Finding the strain along [0001] under uniaxial stress that gives Ge3N4 (P6_3/m) a chosen minimum direct gap

We want the strain along [0001] under uniaxial stress at which Ge3N4 (P6_3/m) has a minimum direct gap of 1.606 eV, within 0.005 eV. To find it, runs are made with PBE in VASP. Only the settings -1.5, 0, +1.5 and +3 % are available for calculation.

The first run, at 0 %, gives 1.591 eV. Too low, then. Since one run alone does not indicate the direction, we make a second at −1.5 % and obtain 1.616 eV. The search ends without a setting that fits. Between −1.5 % and 0 %, which sit next to each other among the available settings, the results bracket 1.606 eV but both miss the tolerance. The nearer one is −1.5 %, giving 1.616 eV, and a straight-line estimate places the target at about −0.9 %.